# Mean nearest-neighbour distance of crystals of four elements: search for a set value

Task: among 16 crystals of four elements, find one with a mean nearest-neighbour distance of 2.71 Å (tolerance 0.04 Å). Method: PW91, in VASP 6.6.1, one candidate per run. Candidates and their known mean atomic mass:

```
candidate,structure,mean atomic mass (u)
CoNiPtSi6,Imm2,53
GaCuSeS,I2_12_12_1,61
MgZnSnO4,Imma,39
Cd2SnPb2Se5,R3m,115
ZrHfSnO6,P3m1,54
TiNbSi2Ge2,F222,57
Li2TaNbSe6,R3,76
CaSnB2O6,R-3,28
Ge3TeSeS,Cm,76
BaSnB2O6,R-3,37
HfTiRuN3,P3m1,62
HfMoCN,P3m1,75
TiNbPb2O6,P4/mmm,65
AlGa2InS6,R3,47
Zr2NiPdSn2,P-4m2,97
TaCo6SiGe,P-6,71
```

In earlier results for crystals of four elements, the mean nearest-neighbour distance is mostly larger where the mean atomic mass is higher. This is used to select among the candidates.

Starting with Li2TaNbSe6, the mean nearest-neighbour distance comes out as 2.52 Å.

Below the target, so the choice moves to a higher mean atomic mass. Zr2NiPdSn2 (97 u) gives 2.69 Å.

This crystal is the one sought, and the search ends.